The pressure is sought at which K2BrCl (P4/mmm) has a lattice parameter c of 6.449 Å (tolerance 0.040 Å). Runs are done with PBE in Quantum ESPRESSO. Calculations are restricted to the settings 0, 1.5, 3 and 4.5 GPa.

The initial calculation is made at 0 GPa and returns 6.550 Å. Status: the value is too high. It is known that pressure usually shortens the lattice parameters. Setting 1.5 GPa lies on the side this indicates, and its result is 6.371 Å. Neither 0 GPa nor 1.5 GPa gives a result within tolerance, although the target of 6.449 Å lies between them and no setting exists in between. The better of the two is 1.5 GPa, at 6.371 Å. A linear estimate places the target at approximately 0.8 GPa.